### Search over strain along [11-20] under uniaxial stress for a chosen density of Al2GaIn4P7 (R3m)

For Al2GaIn4P7 (R3m), the strain along [11-20] under uniaxial stress giving a density of 4.02 g/cm³, to within 0.01 g/cm³, was sought through a series of calculations with PBE in VASP. Calculations could be carried out only at -3, -1.5, 0, +1.5 and +3 %.

The run at 0 % came first and gave 3.96 g/cm³.

It was known that stretching a crystal usually lowers its density. As the value was too low, −3 % was chosen next, and it gave 4.02 g/cm³.

With 4.02 g/cm³ at −3 %, the target of 4.02 g/cm³ was met after two runs.